### Searching crystals that contain oxygen for a chosen density

We have 11 crystals that contain oxygen. We want one whose density is 9.348 g/cm³, give or take 0.200 g/cm³. Candidates are calculated one by one with WC in Quantum ESPRESSO 7.5. The table below gives the known mean atomic mass of each candidate.

```
candidate	mean atomic mass (u)
Mg2SnO4 (spinel)	33.05
Sr3SeO2 (P-3m1)	62.30
BeO (zinc blende)	12.51
NaLaZr2O6 (P4/mmm)	44.03
TiSnPb2O6 (P4mm)	67.70
Au2O (Pn-3m)	136.65
K2GePbO4 (C2)	52.75
CaZrTiPbO6 (Pm)	48.24
BaSrHfTiO6 (F-43m)	54.73
YScCO (P6_3mc)	40.47
HfO2 (P4_2/mnm)	70.16
```

Among crystals that contain oxygen, a higher mean atomic mass mostly goes with a higher density. We use this to choose the next candidate.

The first candidate is CaZrTiPbO6. Its density comes out at 5.996 g/cm³.

The result is below the target. We move to HfO2, with a higher mean atomic mass of 70.16 u. Its result is 9.311 g/cm³.

That is the crystal we wanted. It took two runs.